Choosing the biaxial strain in the (0001) plane for a target volume per atom in AlGaO3 (R3c)

Our goal here: a volume per atom of 9.023 Å³ for AlGaO3 (R3c), within 0.020 Å³, by choosing the right biaxial strain in the (0001) plane. All runs are done with PET-OMat-S+D3(BJ) in UPET. You can pick from -1.5, -0.75, 0, +0.75 and +1.5 %, and no other settings are possible for the runs.

Our starting point is 0 %, with a result of 9.216 Å³. A value that is too high has to be corrected, and because stretching a crystal usually gives it more volume, the correction means going to −0.75 %. That run gives 9.124 Å³. From the last two runs, a linear estimate puts the target at roughly −1.57 %. We run at −1.5 %, as close as we can get, and obtain 9.028 Å³. That falls within the tolerance, so the search is finished.